The question is which of 13 crystals of 5 elements has a formation energy of -2.40 eV/atom, within 0.10 eV/atom. The formation energy is calculated with MACE-MPA-0 in MACE, one candidate at a time. The candidates and their known mean atomic masses are as follows.

```
candidate,structure,mean atomic mass (u)
ZrTi2NbGe4O16,I222,34.43
NaAlGaAgO4,P3m1,36.45
HfSi2GePb2N8,Cm,59.55
Al2GaIn2As2P3,Pm,59.61
La2B4BrClO8,P1,35.28
ZrSi4Sn3S2O14,Pm,35.33
AlGaIn2S5O,Cm,50.26
ZrTaAl12WMo,Pmm2,54.73
Ba4HfSnPb2O12,P4/mmm,72.65
La2AlPt4Si2Ge,P2_1/m,121.39
BaSrZrTiO6,P4_2/mmc,46.00
ZrTiV2Co4Si4,Pm,49.09
KLaZrTiO6,I-4,41.31
```

Earlier results for crystals of 5 elements show that those with a higher mean atomic mass mostly have a higher formation energy. I used this to choose the candidates. I started with ZrTiV2Co4Si4. Its formation energy comes out as -0.72 eV/atom. Too high. I moved to a lower mean atomic mass with ZrTi2NbGe4O16 (34.43 u), which gives -2.42 eV/atom. That meets the target of -2.40 eV/atom, and the search stops after two runs.